The task is to pick, from 9 films with (100) faces, a crystal whose net spin moment per atom is 0.60 μB, within 0.04 μB. The net spin moment per atom is computed with PBE in GPAW, one candidate after another.

The density of states near the Fermi level values below come from earlier calculations, one for each candidate.

| candidate | crystal structure | film | DOS within 0.2 eV of the Fermi level (states/eV per atom) |
|---|---|---|---|
| CaMnSi(100) | P4/nmm | 3.9 Å | 0.866 |
| FeMoAs2(100) | Pmn2_1 | 6.7 Å | 0.821 |
| SrCoNiAs2(100) | I-4m2 | 8.1 Å | 0.601 |
| MgMn2Ir(100) | Ama2 | 9.0 Å | 1.021 |
| FeRh2Sb(100) | I4/mmm | 6.1 Å | 0.917 |
| TiNbO4(100) | I-4m2 | 3.9 Å | 0.441 |
| TiVO4(100) | P-42_1m | 4.6 Å | 0.351 |
| MnGeSn(100) | P4/nmm | 10.8 Å | 0.677 |
| Co2Cu4Ag(100) | C2/m | 10.5 Å | 0.755 |

To choose the next candidate, it helps that for films with (100) faces a higher density of states near the Fermi level has mostly gone with a larger net spin moment per atom in earlier results.

First up is FeRh2Sb(100), and its net spin moment per atom is 0.89 μB. That is too high, so the next candidate should have a lower density of states near the Fermi level: Co2Cu4Ag(100), with 0.755 states/eV per atom. It gives 0.50 μB. From a straight line through the two most recent results, the target should sit at a density of states near the Fermi level of about 0.797 states/eV per atom. The best match left is FeMoAs2(100) at 0.821 states/eV per atom, giving 0.65 μB. After three runs, the search ends without a match. Going by the results so far and the rule that guided the search, the crystal we want should have a density of states near the Fermi level between 0.755 states/eV per atom and 0.821 states/eV per atom, but none of the candidates left untried falls in that range. The closest result was that of FeMoAs2(100), at 0.65 μB.